## Biaxial strain in the (001) plane and the volume per atom of Ge2N2O (Cmc2_1)

The question addressed here is at which biaxial strain in the (001) plane the volume per atom of Ge2N2O (Cmc2_1) comes to 13.96 Å³ within 0.02 Å³. Calculations with PBEsol in VASP provide the answer. Calculations are available only at the settings -0.5, 0, +0.5 and +1 %.

The search begins at -0.5 %, where the result is 13.72 Å³.
Physical reasoning fixes the next step. The present value is too low, and stretching a crystal usually gives it more volume, so the search continues with 0 %, giving 13.85 Å³.
A linear estimate from the last two results places the target near +0.42 %. The closest setting available, +0.5 %, yields 13.97 Å³.
This value lies within the tolerance of the target, so the search stops here.